The question is which of 13 crystals of four elements has a maximum zone-centre phonon frequency without LO shift of 434 cm⁻¹, within 20 cm⁻¹. The maximum zone-centre phonon frequency without LO shift was calculated for one candidate at a time, with SevenNet-l3i5+D3(BJ) in SevenNet 0.13.0.

Earlier calculations provide the volume per atom for every candidate, as shown in the following table.

| candidate | structure | volume per atom (Å³) |
|---|---|---|
| Hf2SiSnO8 | I-4m2 | 12.0 |
| Mo4Te3SeS4 | Cm | 20.0 |
| YScTa2O8 | C2 | 11.7 |
| ScAlB2N4 | P-42m | 8.8 |
| Sr2ScBiO6 | P4/mmm | 14.4 |
| ZnCd3Te2Se2 | P3m1 | 30.1 |
| Na2CaH2Cl2 | P4/mmm | 23.5 |
| Sc2ZrGeO7 | Cmc2_1 | 11.9 |
| BaTi2SnO6 | Amm2 | 13.0 |
| La2LuAlO6 | P4/mmm | 12.9 |
| BaMgTi2O6 | R3m | 12.6 |
| Mg7HgSe2S6 | Cm | 23.6 |
| ZrTiPb2O6 | Pmm2 | 14.0 |

For crystals of four elements, previous results indicate that the volume per atom and the maximum zone-centre phonon frequency without LO shift tend to move in opposite directions: where the volume per atom is larger, the maximum zone-centre phonon frequency without LO shift is mostly lower. This informs the order of candidates.

The calculation for Sc2ZrGeO7, the first candidate, gives 784 cm⁻¹. Since the result is above the target, I chose a crystal with a larger volume per atom, namely Mo4Te3SeS4 (20.0 Å³), which gave 424 cm⁻¹. The result agrees with 434 cm⁻¹, which identifies this crystal as the one sought.